# Which of the crystals of space group C2/m has the desired Debye temperature?

Which of 10 crystals of space group C2/m has a Debye temperature of 233 K, within 20 K? The Debye temperature is calculated with MACE-MPA-0 in MACE, one candidate at a time.

For each candidate, the mean nearest-neighbour distance is already known from previous calculations:

| candidate | mean nearest-neighbour distance (Å) |
|---|---|
| WGeSn | 2.755 |
| CrW3Mo2N6 | 2.132 |
| Co2NiPt | 2.525 |
| Zr2NbAl9 | 2.718 |
| Ta2Cr2CN3 | 2.036 |
| K2TlBi3S6 | 2.956 |
| Mn2ZnNi4Ge | 2.518 |
| LaYRu4P4 | 2.512 |
| Nb3AlCo8 | 2.482 |
| YScIn2N4 | 2.312 |

The choice of candidates is guided by a trend seen in earlier results for crystals of space group C2/m, in which a larger mean nearest-neighbour distance is mostly accompanied by a lower Debye temperature.

For LaYRu4P4, the first crystal examined, the result is 398 K. Since the value is too high, the next candidate should have a larger mean nearest-neighbour distance. K2TlBi3S6, with 2.956 Å, gives 210 K. The result falls short of the target, and the search turns to a smaller mean nearest-neighbour distance. The choice is WGeSn, at 2.755 Å, which yields 334 K. No crystal emerged from this search. According to the results and the rule that steered it, the crystal in question ought to have a mean nearest-neighbour distance of between 2.755 Å and 2.956 Å, but none of the candidates still untried lies there. The nearest value, 210 K, belonged to K2TlBi3S6.